Take 10 crystals of space group Amm2. We're looking for an effective hole mass of 0.449 mₑ, to within 0.060 mₑ. We compute one candidate at a time, with PBEsol in VASP 6.6.1.

We already know the band gap of each candidate from earlier calculations. Here they are.

```
candidate	band gap (eV)
KScZr2O6	3.41
YNbPb2O6	2.74
NbAlSn2O6	1.42
Si3PbC4	0.55
ZnBe3O4	3.53
Cs2CdSnBr5Cl	0.47
MgZrTiO5	3.04
HfTi3O8	2.86
Ga4As3P	0.70
Ag5PS4I2	0.99
```

In crystals of space group Amm2, earlier results link the two. A larger band gap mostly means a larger effective hole mass. We let that steer the choice.

1. We start with YNbPb2O6. Its effective hole mass comes out at 0.684 mₑ.
2. The value is too high, so we move to a smaller band gap. We take NbAlSn2O6 (1.42 eV) and get 0.478 mₑ.

So this is the crystal we were looking for.